The aim is to identify, among 15 crystals that contain palladium, one whose volume per atom equals 12.3 Å³ within 0.5 Å³. Each candidate is calculated separately in VASP using PBE+U. For all candidates, the mean atomic mass is available in advance, as shown below.

```
candidate,mean atomic mass (u)
Na2Mn3PdO6 (P-1),34
Eu2Pd5Sn4 (Cmce),119
CrPdO3 (C2/c),41
Rb2CrPd3O6 (R-3m),53
Cs2CoPdF6 (I4/mmm),55
Gd3Pd20As6 (Fm-3m),105
Eu12Pd6Ge (Im-3),133
Gd4Ga2Pd4Si (C2/c),111
LiFePdF6 (P-31c),31
NaFePdF6 (P4_2nm),33
Na2Fe3PdO6 (R-3m),35
RbNiPdF5 (Imma),43
Eu6Zn4PdRu12 (Im-3m),108
GdPd2Os2B4 (P4_2),88
Fe3PdF8 (P1),35
```

Among crystals that contain palladium, earlier results indicate that a higher mean atomic mass mostly goes with a larger volume per atom. The choice of candidates follows this trend. Calculated first, Eu6Zn4PdRu12 gives a volume per atom of 18.8 Å³. With the value too high, Cs2CoPdF6 is chosen next for its lower mean atomic mass of 55 u. The calculation returns 18.7 Å³. Too high, so NaFePdF6 is tried next, with a lower mean atomic mass of 33 u. Its result is 13.7 Å³. That is too high, so the next candidate has a lower mean atomic mass: LiFePdF6, at 31 u. It gives 12.1 Å³. The deviation from the target is within the tolerance, which identifies this crystal as the one sought.